Calculations with r2SCAN in the unnamed plane-wave code are used to find the pressure that brings the lattice parameter b of ZrSi2O6 (C222) to 9.6978 Å within 0.0200 Å. Only the following settings can be evaluated: 0, 1.5, 3, 4.5 and 6 GPa.

The starting point is 0 GPa. The result there is 9.9094 Å. At this stage the result is too high. It is known that pressure usually shortens the lattice parameters. The search therefore moves to 1.5 GPa, where the value is 9.8424 Å. A straight line through the last two runs reaches the target at about 4.7 GPa. The nearest available setting is 4.5 GPa, which gives 9.6917 Å. The target of 9.6978 Å is met at 4.5 GPa, with 9.6917 Å, after three runs.

A summary of the runs, arranged in the order in which they were made, is given in the following table.

```
pressure (GPa)	b (Å)
0	9.9094
1.5	9.8424
4.5	9.6917
```